# Share of Hf replaced by Zr and the mean nearest-neighbour distance of Hf4Te3Se4S (single layer)

Calculations with PBEsol in VASP show at which share of Hf replaced by Zr the mean nearest-neighbour distance of Hf4Te3Se4S (single layer) comes to 2.6642 Å, within 0.0003 Å. We can compute results at 0, 25, 50, 75 and 100 %, and at no other setting.

At 100 %, the first run yields 2.6767 Å. The search started from an extreme setting. That run gave a value that was too high. All remaining settings therefore lie on one side. The next choice was 75 %, which gave 2.6657 Å. The value moved the right way but has not reached the target. We continue to 50 %. It yields 2.6642 Å. This meets the target of 2.6642 Å within the tolerance. The search ends after three runs.